Here the question is which of 8 crystals that contain antimony gives a maximum zone-centre phonon frequency without LO shift of 432.72 cm⁻¹. A deviation of 9.00 cm⁻¹ is allowed. The maximum zone-centre phonon frequency without LO shift is calculated candidate by candidate, using PBEsol in VASP 6.6.1. The table below shows the mean nearest-neighbour distance for each candidate. These values come from earlier calculations.

\begin{tabular}{lr}
\hline
candidate & mean nearest-neighbour distance (Å) \\
\hline
Al2GaSb3 (P3m1) & 2.659 \\
Pt2SbAs (P-6m2) & 2.677 \\
GaIn2Sb2As (P3m1) & 2.651 \\
GaBSbN (P3m1) & 1.856 \\
Al4SbP3 (R3m) & 2.398 \\
InAlSb2 (R3m) & 2.707 \\
In3SbAs2 (I-4m2) & 2.681 \\
Al4GaSb3P2 (R3m) & 2.497 \\
\hline
\end{tabular}

Earlier results cover crystals that contain antimony. In them, the maximum zone-centre phonon frequency without LO shift is mostly lower where the mean nearest-neighbour distance is larger. This helps decide which candidate to try.

The first calculation is for GaIn2Sb2As. It gives a maximum zone-centre phonon frequency without LO shift of 211.11 cm⁻¹. The result is below the target. A crystal with a smaller mean nearest-neighbour distance is needed. Al4SbP3 has a mean nearest-neighbour distance of 2.398 Å, and it gives 436.30 cm⁻¹. That is close enough to 432.72 cm⁻¹. So this crystal is the answer. It took two runs.